Here is the search for a shear modulus of 95.6 GPa, within 4.0 GPa, among 13 crystals of the CsCl type. The shear modulus was calculated for one candidate at a time, with PBE in CP2K 2026.2.

The candidates' mean nearest-neighbour distances, from calculations done earlier, are set out in this table:

| candidate | mean nearest-neighbour distance (Å) |
|---|---|
| NbMo | 2.803 |
| WMo | 2.747 |
| NbW | 2.801 |
| ZnPb | 3.192 |
| ScGa | 2.911 |
| AuPd | 2.791 |
| TiFe | 2.562 |
| TaMo | 2.799 |
| MnCd | 2.882 |
| LiMg | 2.988 |
| VMn | 2.495 |
| TiZn | 2.727 |
| AuPt | 2.794 |

Within crystals of the CsCl type, earlier results point to a lower shear modulus for those with a larger mean nearest-neighbour distance in most cases, so I used that as a guide. I started with ZnPb, which came out at 2.5 GPa. With the result too low, I turned to NbMo, which has a smaller mean nearest-neighbour distance (2.803 Å), and obtained 81.1 GPa. Drawing a straight line through the two latest results gives about 2.731 Å for the mean nearest-neighbour distance. TiZn, at 2.727 Å, is the nearest of the remaining crystals, and its result was 43.5 GPa. With TiZn the search went backwards, despite the rule of thumb, so the mean nearest-neighbour distance evidently isn't everything. Since the result is below the target, I picked VMn, whose mean nearest-neighbour distance is smaller, at 2.495 Å. It came out at 116.2 GPa. Fitting a straight line to the last two results gives a mean nearest-neighbour distance of 2.561 Å or so for the target. Among the rest, TiFe is closest at 2.562 Å, and its value came to 97.8 GPa. This crystal fits the target, so no further candidates needed checking.